## Ge (diamond): determination of the share of Ge replaced by Si that yields a specified mean nearest-neighbour distance

This section determines the share of Ge replaced by Si required for Ge (diamond) to reach a mean nearest-neighbour distance of 2.3993 Å within 0.0040 Å. All runs were performed in the unnamed code at the r2SCAN level. No settings other than 0, 37.5, 50, 87.5 and 100 % are accessible in the calculations.

An initial calculation at 37.5 % resulted in 2.4101 Å.

Being above the target, this value calls for a second run to show which way to go. At 0 %, 2.4574 Å was obtained.

A linear estimate from the last two results places the target near 46 %. The closest available setting is 50 %, which gave 2.4012 Å.

The required value of 2.3993 Å is reproduced within the tolerance. No further settings were tried.